## Matching a wanted maximum gap near the Fermi level within a set of antimony-doped crystals

We look for a maximum gap near the Fermi level of 1.757 eV, within 0.060 eV, among 14 antimony-doped crystals. Each candidate is calculated separately. The method is PBE, the program GPAW 26.7.0.

The table shows the change in volume per atom for each candidate. These values come from earlier calculations.

```
candidate  crystal structure                                                              defect  change in volume (%)
Cs2Na2TeS               P4mm                                          Sb-doped, cell of 24 atoms                   4.6
ZnSiO3                   R32                                          Sb-doped, cell of 40 atoms                   4.0
AlGa2As3                C222                                          Sb-doped, cell of 24 atoms                   2.0
Si                   diamond                                          Sb-doped, cell of 32 atoms                   1.4
Si5GeN8                 R-3m                                          Sb-doped, cell of 28 atoms                   5.1
Si4SnC5                I-4m2                                          Sb-doped, cell of 50 atoms                  -0.1
Mg2SiSnN4                I-4                                          Sb-doped, cell of 32 atoms                   4.3
TiSiC2                  P3m1                                          Sb-doped, cell of 32 atoms                   2.5
Pb2SeS                  R-3m                                          Sb-doped, cell of 28 atoms                   0.1
SiPbC2                   R3m  Sb-doped, −1% biaxial strain in the (0001) plane, cell of 28 atoms                   0.1
Si2N2O                Cmc2_1                                          Sb-doped, cell of 30 atoms                   3.3
Si7Ge3                  Imm2                                          Sb-doped, cell of 30 atoms                   1.2
Na3PSe4              P-42_1c                                          Sb-doped, cell of 32 atoms                   2.1
Si5Ge2Sn                 R3m                                          Sb-doped, cell of 32 atoms                  -0.2
```

The change in volume per atom helps us here. In earlier results for antimony-doped crystals, crystals with a larger change in volume per atom mostly also had a larger maximum gap near the Fermi level.

We begin with Sb-doped Si and obtain 0.514 eV. This is too low. So we pick a crystal with a larger change in volume per atom: Sb-doped Si5GeN8, with 5.1 %. It gives 1.891 eV. The straight line through the last two results reaches the target at a change in volume per atom of about 4.7 %, and Sb-doped Cs2Na2TeS (4.6 %) is closest among those left. It gives 1.234 eV. The search is over, and it found nothing. By the results and the search rule, the change in volume per atom of the wanted crystal should be between 4.6 % and 5.1 %. No untried candidate has a value there. The best result was that of Sb-doped Si5GeN8, which gave 1.891 eV.